### A target maximum zone-centre phonon frequency without LO shift among crystals with the half-Heusler structure that contain platinum

This search goes through 13 crystals with the half-Heusler structure that contain platinum for a maximum zone-centre phonon frequency without LO shift of 195.4 cm⁻¹, within 5.0 cm⁻¹. PET-OMat-S calculations in UPET 0.3.1 treat one candidate at a time. The mean atomic mass of each candidate is already known:

| candidate | mean atomic mass (u) |
|---|---|
| PtIrSi | 138 |
| CoPtGe | 109 |
| HfPtSn | 164 |
| GaInPt | 127 |
| PtWSi | 136 |
| TaGaPt | 149 |
| HfPtGe | 149 |
| HoPtSb | 161 |
| HfPtSi | 134 |
| NiCuPt | 106 |
| LaPtSb | 152 |
| GaCuPt | 109 |
| LuPtBi | 193 |

In earlier results for crystals with the half-Heusler structure that contain platinum, mean atomic mass and maximum zone-centre phonon frequency without LO shift mostly move in opposite directions. A candidate with a higher mean atomic mass is therefore expected to have a lower maximum zone-centre phonon frequency without LO shift. Starting with LuPtBi gives 119.4 cm⁻¹. The result falls short of the target, so a crystal with a lower mean atomic mass follows. HfPtSn, with 164 u, gives 161.8 cm⁻¹. Linear estimate: a mean atomic mass of about 141 u. Nearest remaining candidate: PtIrSi, at 138 u. Result: 349.5 cm⁻¹. A straight line through the last two results puts the target at a mean atomic mass of about 159 u. HoPtSb comes nearest among those left, at 161 u, and gives 142.9 cm⁻¹. The last two results, joined by a straight line, reach the target at a mean atomic mass of about 155 u. Of those left, LaPtSb (152 u) is closest. It gives 146.5 cm⁻¹. Too low. Next comes TaGaPt, with a lower mean atomic mass of 149 u. Result: 194.0 cm⁻¹. The result lies within the tolerance, so this is the crystal being sought.